Thickness of a film with (100) faces as a control on the surface energy of ZrHfAu4 (C2/m)

Using PBEsol in Quantum ESPRESSO, we look for the thickness of a film with (100) faces that brings the surface energy of ZrHfAu4 (C2/m) to 1.834 J/m², allowing a tolerance of 0.003 J/m². No settings other than 4.4, 8.7, 13.1 and 17.4 Å were considered in the runs.

The search opens with a run at 13.1 Å, which gives 1.825 J/m². That falls short of the target. To learn which way the value moves, a second run is made at 4.4 Å, yielding 1.617 J/m². The last step went the wrong way, so the next run is on the other side, at 17.4 Å. It gives 1.832 J/m². That result is close enough to the target, so no further runs are needed. In total the search took three runs.